### Finding the biaxial strain in the (0001) plane that gives LiNbNCl (P-6m2) a chosen density

The aim of this experiment is to find the biaxial strain in the (0001) plane at which LiNbNCl (P-6m2) has a density of 4.69 g/cm³, with a tolerance of 0.01 g/cm³. The runs use PBE+D3(BJ) in the unnamed plane-wave code. The possible settings for a run are limited to 0, +0.8, +1.6 and +2.4 %, so the answer has to be found among these values.

Starting at +1.6 %, the result is 4.75 g/cm³.

Because stretching a crystal usually lowers its density, a result that is too high tells us which side to search next. The protocol takes +2.4 % and obtains 4.69 g/cm³.

With this the target of 4.69 g/cm³ is met within the tolerance, and the search is complete.